**Finding the strain along [010] under uniaxial stress that gives ZrO2 (P2_1/c) the wanted effective electron mass**

The question addressed here is at which strain along [010] under uniaxial stress the effective electron mass of ZrO2 (P2_1/c) reaches 1.565 mₑ, within 0.020 mₑ, and calculations with VASP at the PBEsol level are used to answer it. It should be kept in mind that the available settings are limited to -0.75, 0, +0.75 and +1.5 %.

The search begins at +0.75 %, where the result is 1.311 mₑ. This value is too low, and since a single run cannot show which direction to take, a second run is made at +1.5 %, giving 1.248 mₑ. The last step went the wrong way, so the next run is made on the other side, at 0 %, giving 1.408 mₑ. Since the change so far is in the right sense but too small, the calculation is repeated further along at -0.75 % and yields 1.579 mₑ. The run at -0.75 %, giving 1.579 mₑ, satisfies the target, and the search ends after four runs. Between the calculated settings, exactly 1.565 mₑ would correspond to roughly -0.689 %.